# Searching crystals of space group P6_3/m for a target elastic constant C11

To identify which of 8 crystals of space group P6_3/m has an elastic constant C11 of 400 GPa within 5 GPa, we calculate the candidates one at a time with PET-OMat-S in UPET. The table below lists the mean nearest-neighbour distance of each candidate from earlier calculations.

```json
[
  {"candidate": "Ge3Sb4", "mean nearest-neighbour distance (Å)": 2.75},
  {"candidate": "Sn3P4", "mean nearest-neighbour distance (Å)": 2.55},
  {"candidate": "TlFe3Se3", "mean nearest-neighbour distance (Å)": 2.60},
  {"candidate": "Si3N4", "mean nearest-neighbour distance (Å)": 1.74},
  {"candidate": "Sn3As4", "mean nearest-neighbour distance (Å)": 2.68},
  {"candidate": "Sn3N4", "mean nearest-neighbour distance (Å)": 2.05},
  {"candidate": "Sn3Sb4", "mean nearest-neighbour distance (Å)": 2.92},
  {"candidate": "Sr3AlN3", "mean nearest-neighbour distance (Å)": 2.15}
]
```

Among crystals of space group P6_3/m, a larger mean nearest-neighbour distance mostly goes with a lower elastic constant C11 in earlier results. We use this trend to choose the next candidate.

The first candidate, Sn3Sb4, gives 16 GPa.

To bring the value up, we select Si3N4, whose mean nearest-neighbour distance of 1.74 Å is smaller, and obtain 400 GPa.

This crystal is the one sought, and the search ends.